## A search over the thickness of a hydrogen-capped film with (111) faces for a target minimum direct gap of Ge (diamond)

The question is this. At which thickness of a hydrogen-capped film with (111) faces does the minimum direct gap of Ge (diamond) reach 0.48 eV, within 0.02 eV? Calculations with LDA in CP2K will answer it. Calculations are available only at the following settings: 6.6, 9.9, 13.1 and 16.4 Å.

We begin at 13.1 Å. The result is 0.54 eV.

The value is too high, but one run gives no direction. A further run at 6.6 Å is needed. It yields 0.89 eV.

The last step went the wrong way. The next run is at 16.4 Å, on the other side. It gives 0.47 eV.

The target of 0.48 eV is thus met. The search required three runs.